# Which of the crystals of space group Immm that contain oxygen has the wanted volume per atom?

We want to find, among 15 crystals of space group Immm that contain oxygen, a crystal with a volume per atom of 11.003 Å³, allowing 0.100 Å³ either way. The volume per atom is calculated one candidate after another with r2SCAN in the unnamed plane-wave code. Each candidate is listed below together with its mean atomic mass, which is known beforehand.

\begin{tabular}{lr}
\hline
candidate & mean atomic mass (u) \\
\hline
Lu2WMoO8 & 63.1 \\
SiSnPb2O8 & 57.4 \\
ZrSiGe2O8 & 32.7 \\
Ir3SnO8 & 68.6 \\
Ir3WO8 & 74.0 \\
Si3SnO8 & 27.6 \\
W3SnO8 & 66.5 \\
IrRu3O8 & 52.0 \\
Mg2VO3 & 24.6 \\
SiGe2SnO8 & 35.0 \\
Ti2GeSnO8 & 34.6 \\
Sr2MnO3 & 46.4 \\
HfTi3O8 & 37.5 \\
HfTiGe2O8 & 41.6 \\
Mg4ZnO5 & 24.3 \\
\hline
\end{tabular}

Among crystals of space group Immm that contain oxygen, earlier results show that a higher mean atomic mass mostly goes with a larger volume per atom. This trend helps us decide which candidate to try next.

We start with ZrSiGe2O8, for which the calculation gives 9.806 Å³. The value lies below the target, so the next candidate should have a higher mean atomic mass. We take Sr2MnO3, with 46.4 u, and obtain 14.701 Å³. A straight line through the last two results puts the target at a mean atomic mass of about 36.1 u. Of the candidates left, SiGe2SnO8 comes nearest with 35.0 u, and it gives 9.634 Å³. A linear estimate from the last two points places the target at a mean atomic mass of roughly 38.1 u. We therefore take HfTi3O8 (37.5 u), the nearest of those left, and obtain 10.937 Å³. The result meets the condition, so this is the crystal sought, found after four runs.